# Finding the biaxial strain in the (0001) plane that gives Cd2HgF6 (P-3m1) a target density

Which biaxial strain in the (0001) plane brings the density of Cd2HgF6 (P-3m1) to 7.381 g/cm³, within 0.010 g/cm³? The answer is sought with PBEsol in GPAW. Calculations are available only at the following settings: -3, -1.5, 0, +1.5 and +3 %.

Starting at 0 %, the run gives 7.439 g/cm³. The value so far is too high. Since stretching a crystal usually lowers its density, the next run moves to +1.5 %, which gives 7.376 g/cm³. Here the result meets the tolerance, and the search ends.